Exercise: at which share of Hg replaced by Mg does the density of states near the Fermi level of LiHg (CsCl type) reach 0.416 states/eV per atom, within 0.004 states/eV per atom? We answer this with PBE calculations in VASP. Consider only 0, 25, 50, 75 and 100 %, since runs at any other setting are not possible here.

We begin at 0 % and obtain 0.326 states/eV per atom. At the outermost setting the value is too low. The remaining candidates all lie on one side, and the next is 50 %. This run gives 0.368 states/eV per atom. The last step went the right way but not far enough. The next run is at 75 %, further on, and gives 0.396 states/eV per atom. A linear estimate based on the last two runs gives about 93 %. At 100 %, the nearest available setting, the result is 0.414 states/eV per atom. The result is within the tolerance of the target value, so no further run is needed. The search took four runs.